## Adjusting strain along [010] under uniaxial stress in Nb4AsP3 (C2) until the volume per atom matches the target

I want to find the strain along [010] under uniaxial stress at which the volume per atom of Nb4AsP3 (C2) reaches 16.168 Å³, within 0.010 Å³, using PET-OMAD-S calculations in UPET. My runs have to be done at one of 0, +1, +2 and +3 %.

The first run, at 0 %, gives 15.986 Å³. So far the result is too low. I know that stretching a crystal usually gives it more volume, so the next setting to try was +1 %. It gave 16.056 Å³. By a straight line through the last two results, the target lies at about +2.6 %. I ran the nearest setting, +3 %, and got 16.193 Å³. I picked +2 %, between +1 % and +3 %, because the target lies between their results. It gives 16.125 Å³. The search ends here. 16.168 Å³ lies between what +2 % and +3 % give, and there is nothing available between them. Both results are outside tolerance. Closest: +3 %, 16.193 Å³. Linear estimate for the target: about +2.6 %.